Target: a mean nearest-neighbour distance of 1.4590 Å for ZnCO3 (R-3c), within 0.0020 Å. Setting varied: pressure. Method: PBE in CP2K. For this question, the choice is limited to 0, 5, 10, 15 and 20 GPa, since those are the only settings at which runs are possible.

A first calculation at 0 GPa returns 1.4690 Å. The current value is too high, and pressure usually brings the atoms closer together. This points to 5 GPa as the next setting. The run gives 1.4592 Å. That meets the target within the tolerance, which ends the search after two runs.